### Which of the crystals that contain chromium has the wanted maximum zone-centre phonon frequency without LO shift

Problem: find a crystal among 12 crystals that contain chromium with a maximum zone-centre phonon frequency without LO shift of 1050.5 cm⁻¹, within 30.0 cm⁻¹. Method: calculate the maximum zone-centre phonon frequency without LO shift with CHGNet 0.3.0 in the chgnet package, candidate by candidate.

From earlier calculations we know the mean nearest-neighbour distance of each candidate. These values are collected below.

| candidate | structure | mean nearest-neighbour distance (Å) |
|---|---|---|
| Cr2S3 | R-3 | 2.384 |
| CrWO6 | Fm-3m | 1.833 |
| Sr4MgCr3O10 | I-4m2 | 2.105 |
| Na2CrFeF6 | C2/m | 2.136 |
| CrReO6 | P4/mmm | 1.858 |
| MgCrO3 | cubic perovskite | 2.038 |
| CrSO6 | P4/mmm | 1.679 |
| CrIn6O12 | R-3 | 2.033 |
| Mg2CrSO8 | Amm2 | 1.654 |
| Cr2Al | I4/mmm | 2.470 |
| Cr3NiO6 | R3 | 1.984 |
| TiCrO4 | Pmn2_1 | 1.891 |

In crystals that contain chromium, as earlier results show, the maximum zone-centre phonon frequency without LO shift is mostly lower where the mean nearest-neighbour distance is larger. This points to which candidate to take.

Our first choice is CrReO6, and its maximum zone-centre phonon frequency without LO shift is 725.7 cm⁻¹. To bring the value up, we pick a crystal whose mean nearest-neighbour distance is smaller: Mg2CrSO8, at 1.654 Å. The result is 1033.0 cm⁻¹. The search is therefore complete after two runs, and this crystal is the answer.